Finding the number of layers that gives Ge2SeS (Pmc2_1) the wanted minimum direct gap

Problem: at which number of layers does the minimum direct gap of Ge2SeS (Pmc2_1) reach 1.073 eV, to within 0.020 eV? We answer this with rev-vdW-DF2 calculations in VASP. Keep in mind that calculations are available only at 1, 2, 3 and 4 layers, so the answer has to be one of these settings.

A first run at 4 layers gives 0.927 eV.

A value that is too low at an extreme setting leaves only one direction open. Accordingly, 2 layers was examined next, and it gave 1.259 eV.

The results at 2 layers and 4 layers lie on either side of the target. A run at 3 layers, between the two, gives 1.075 eV.

This is within the tolerance, so the search stops here.